Which of the crystals that contain hafnium meets the volume per atom target

Using PET-MAD-S 1.6 in UPET 0.3.1, candidates from 11 crystals that contain hafnium are calculated in turn to find a volume per atom of 12.600 Å³, within 0.300 Å³. Each candidate is listed with its mean atomic mass, which is already known.

| candidate | structure | mean atomic mass (u) |
|---|---|---|
| Li8HfO6 | R-3 | 22.00 |
| Zr2HfTi2NbN6 | Amm2 | 52.80 |
| HfSnO4 | P-4m2 | 60.20 |
| Sr2HfSnO6 | P4/mmm | 56.84 |
| CsRbHfF6 | P3m1 | 56.76 |
| Hf2GeSnC2 | Imm2 | 95.39 |
| HfTi3Ge4 | Pmmm | 76.58 |
| HfNbN2 | R-3m | 74.85 |
| ZrHfTi2N2 | P2_1 | 65.58 |
| HfMoPbO6 | F-43m | 64.18 |
| Zr3HfIn4N8 | I4mm | 63.97 |

Among crystals that contain hafnium, a higher mean atomic mass has mostly gone with a larger volume per atom in earlier results, so that guides which candidate to try.

First candidate: HfTi3Ge4, with a volume per atom of 16.538 Å³. The value lies above the target. A lower mean atomic mass is called for, and Zr2HfTi2NbN6, at 52.80 u, gives 11.107 Å³. A straight line through the last two results puts the target at a mean atomic mass of about 59.34 u. Of those left, HfSnO4 comes nearest (60.20 u) and gives 11.333 Å³. Since the value is too low, ZrHfTi2N2 is tried next for its higher mean atomic mass of 65.58 u. It gives 13.941 Å³. The last two results give a linear estimate of about 62.81 u for the mean atomic mass. Among the remaining crystals Zr3HfIn4N8 is closest, at 63.97 u. It gives 12.414 Å³. This is the crystal sought, and the search ends.